Using UPET with PET-OMat-S, we vary the strain along [0001] under uniaxial stress for MgZnO2 (P3m1) until its uniaxial stress comes to 0.9 GPa, within 0.2 GPa. We can run the calculation at -1.6, -0.8, +0.8 and +1.6 %, but not at any other setting.

A first run at −1.6 % yields −1.7 GPa. The value so far is too low. Since more stretching needs more tensile stress, the next run moves to −0.8 %. It gives −1.0 GPa. From the last two runs, a linear estimate gives +1.37 %. At +1.6 %, the closest available setting, the result is 2.1 GPa. A linear estimate from the last two runs puts the target near +0.67 %. We run at +0.8 %, the closest available setting, and obtain 1.0 GPa. With this, the target is met and the search is complete.